## Target longitudinal speed of sound in crystals of space group C2

The question is which of 12 crystals of space group C2 has a longitudinal speed of sound of 5.2 km/s, within 0.1 km/s. The longitudinal speed of sound is calculated with rigid-ion Morse in LAMMPS, one candidate after the other.

The following table gives the known mean nearest-neighbour distance of the candidates. All values are from earlier calculations.

```
candidate,mean nearest-neighbour distance (Å)
ZrSi2GeO8,1.64
Si2SnO6,1.63
Mg3ZnSi4O12,1.68
TiGe4SnO12,1.74
ZrTiGe4O12,1.74
Si3SnO8,1.62
Mg3ZnGe4O12,1.78
Si2GeO6,1.61
MgZn3Si4O12,1.67
SnSiO4,1.68
Zr6SiGeO16,1.92
MgZn3Ge4O12,1.76
```

For crystals of space group C2, earlier results link the two properties. Those with a larger mean nearest-neighbour distance mostly have a higher longitudinal speed of sound. The next candidate is chosen on this basis.

1. The search begins with ZrSi2GeO8, which gives 2.6 km/s.
2. Too low. We pick a candidate with a larger mean nearest-neighbour distance, Mg3ZnGe4O12 (1.78 Å). The result is 5.1 km/s.

With 5.1 km/s, Mg3ZnGe4O12 meets the target of 5.2 km/s. The search used two runs.